This search looks for the pressure that brings the density of NiSnPF (P4/mmm) to 5.886 g/cm³ (tolerance 0.050 g/cm³). Calculations use PBE in VASP 6.6.1. The available settings are limited to 0, 4, 8 and 12 GPa, and the answer must be sought among these.

We started at 0 GPa and got 5.432 g/cm³. 8 GPa is the next setting to try, since the current value is too low and pressure raises the density. It comes out at 6.035 g/cm³.

Target is somewhere between 0 GPa and 8 GPa. A run at 4 GPa, between the two, gives 5.767 g/cm³. So the available settings skip over the target: 4 GPa and 8 GPa are adjacent, their results straddle 5.886 g/cm³, and both are outside the tolerance. Closest is 4 GPa at 5.767 g/cm³. Linear interpolation between them suggests about 5.8 GPa.